**Finding the right biaxial strain in the (0001) plane for a chosen minimum direct gap in ScGaO3 (R3c)**

The task is to find the biaxial strain in the (0001) plane at which ScGaO3 (R3c) has a minimum direct gap of 3.57 eV, within 0.02 eV, using PBEsol calculations in SIESTA 5.4.2. Not every setting is open to calculation. Runs can be carried out at -2, -1, 0, +1 and +2 % only.

The search opens at 0 %, with a result of 3.78 eV.
With the value too high and no direction yet known, the next calculation goes to +2 %. It returns 3.39 eV.
A straight line through the last two runs reaches the target at about +1.1 %. The nearest available setting is +1 %, which gives 3.58 eV.
That meets the target within the tolerance, so no further runs are needed.